I want to find the biaxial strain in the (001) plane at which BAsO4 (I-4) has an in-plane stress of −1.964 GPa, within 0.200 GPa. For this, I run PBEsol calculations in Quantum ESPRESSO. The protocol allows runs at -3, -1.5, +1.5 and +3 % and at no other settings.

I begin with a run at +3 % and obtain 1.939 GPa.

The result so far is too high. Since more stretching needs more tensile stress, I move to +1.5 %, which gives 0.974 GPa.

Drawing a straight line through the last two runs puts the target at roughly −3.1 %. I take −3 %, the nearest available, and get −1.904 GPa.

That meets the target of −1.964 GPa within the tolerance, and the search ends after three runs.